We want the biaxial strain in the (0001) plane at which FeCoNi (P3m1) has a density of 8.47 g/cm³, give or take 0.01 g/cm³. I used PET-OMat-S in UPET to find it. At the moment the only settings I can compute are 0, +0.5, +1 and +1.5 %.

I started at 0 %. That gives 8.66 g/cm³. The current value is too high. The relevant fact here is that stretching a crystal usually lowers its density. Following it, the next setting is +0.5 %. That run gives 8.60 g/cm³. A straight line through the last two runs reaches the target at about +1.58 %. The nearest available setting is +1.5 %, which gives 8.48 g/cm³. That is close enough to the target of 8.47 g/cm³, and I stopped there.